# Exercise: setting the band gap of MgGeN2 (Pna2_1) by changing the biaxial strain in the (001) plane

Using PBEsol in VASP, we search for the biaxial strain in the (001) plane at which the band gap of MgGeN2 (Pna2_1) equals 2.93 eV within 0.01 eV. You can only run the calculation at the following settings: -1.5, -0.75, 0, +0.75 and +1.5 %.

The calculation at 0 % comes out at 2.76 eV.

That is too low. One run does not show which way to go, so the second run is at −1.5 %. It gives 2.92 eV. That is close enough to the target of 2.93 eV, and we stop after two runs.